# Share of Cd replaced by Be as a means of setting the lattice parameter c of CdSe (wurtzite)

Using VASP and PBEsol, a series of runs was performed on CdSe (wurtzite) to locate the share of Cd replaced by Be at which its lattice parameter c equals 6.9091 Å within 0.0030 Å. Runs can be carried out at 0, 5.56, 12.5 and 25 % and at no other settings.

The value obtained at 25 %, the starting point, is 6.9014 Å. With the first run at the outermost setting and its value too low, only settings on the opposite side are left to consider. The next run, at 12.5 %, gives 6.9094 Å.

As this lies within the tolerance around the target value, 6.9091 Å, the search stops here after two runs. Between the runs, interpolation gives about 12.97 % as the setting for precisely 6.9091 Å.